Matching a target uniaxial stress in WMoSi4 (C2/m) by varying the strain along [001] under uniaxial stress

For WMoSi4 (C2/m), a uniaxial stress of 5.25 GPa is wanted, within 1.00 GPa. The strain along [001] under uniaxial stress that gives it is found from PBEsol calculations in VASP. Only the settings -3, -1.5, +1.5 and +3 % are available for runs.

A first run at -3 % gives -12.16 GPa. The present value is too low. The side to search is set by a known relation: more stretching needs more tensile stress. Accordingly +1.5 % is used. It yields 5.54 GPa.

The result is close enough to 5.25 GPa, and the search is complete. The exact target, 5.25 GPa, is expected at about +1.43 % by interpolation between the runs.